### Finding the pressure that gives CaBiI (Fmmm) a chosen lattice parameter b

Which pressure gives CaBiI (Fmmm) a lattice parameter b of 9.530 Å, within 0.010 Å? Calculations with PBE, carried out in VASP, settle this. No settings other than 0, 2, 4 and 6 GPa can be run.

At 0 GPa, the first calculation gives 9.675 Å. So far the value is too high. The relevant fact is that pressure usually shortens the lattice parameters. Accordingly, 4 GPa is tried next. Its result is 9.525 Å. This result is within the tolerance. No further run is needed. By interpolating between the runs, a value of precisely 9.530 Å is expected near 3.87 GPa.